The pressure at which SiSn (I-4m2) reaches the wanted Fermi velocity

In this part we want to find the pressure at which the Fermi velocity of SiSn (I-4m2) reaches 13.39 ×10⁵ m/s, within 0.03 ×10⁵ m/s. To answer this we ran calculations with r2SCAN in the unnamed plane-wave code. Only the settings 0, 1.5, 3 and 6 GPa were possible for the runs.

The first run, at 0 GPa, gives 12.87 ×10⁵ m/s. The value from the first run, at the extreme setting, was too low. With only one direction left to go, we moved on to 3 GPa. This run gave 13.15 ×10⁵ m/s. Following a straight line through the two latest points, the target should be at roughly 5.6 GPa. At 6 GPa, the closest setting available, we get 13.37 ×10⁵ m/s. That lies within the tolerance of the target, so no more runs are needed.